The task is to find a crystal with an effective electron mass of 0.17 mₑ, within 0.01 mₑ, among 8 crystals that contain selenium. The effective electron mass of each candidate is computed separately with N12 in VASP. The band gap of each candidate is known from earlier calculations and is listed below.

```
candidate           band gap (eV)
MgCu2GeSe4 (I-42m)           0.31
Ca2InAgSe4 (I-42m)           1.40
LiGa2AgSe4 (I-4)             1.35
CaMgInAgSe4 (I-4)            1.39
LiAlCd2Se4 (I-42m)           1.72
MgZn5Se6 (Pmm2)              1.60
Mg2InAgSe4 (I-42m)           1.28
AlCd2AuSe4 (I-42m)           0.31
```

The choice is guided by a trend seen in earlier results for crystals that contain selenium: a larger band gap mostly comes with a larger effective electron mass.

The first candidate is MgZn5Se6. Its effective electron mass comes out as 0.12 mₑ. The result falls short of the target. We therefore choose LiAlCd2Se4, whose band gap is larger (1.72 eV), and obtain 0.17 mₑ. The result meets the target of 0.17 mₑ, so this is the crystal that was looked for.